To find the biaxial strain in the (0001) plane at which GaInSbAs (P3m1) has a density of 5.573 g/cm³, within 0.009 g/cm³, a series of r2SCAN calculations was run in the unnamed code. Only the settings -0.75, 0, +0.75 and +1.5 % were available for the runs.

We start at +1.5 %, where the calculation yields 5.386 g/cm³. At this point the result is too low. It is known that stretching a crystal usually lowers its density. This points the search toward 0 %, where the value is 5.508 g/cm³.

According to a straight line through the previous two runs, the target lies at about -0.80 %. At -0.75 %, the setting closest to this, the calculation gives 5.571 g/cm³. Since this falls within the tolerance, the search is finished.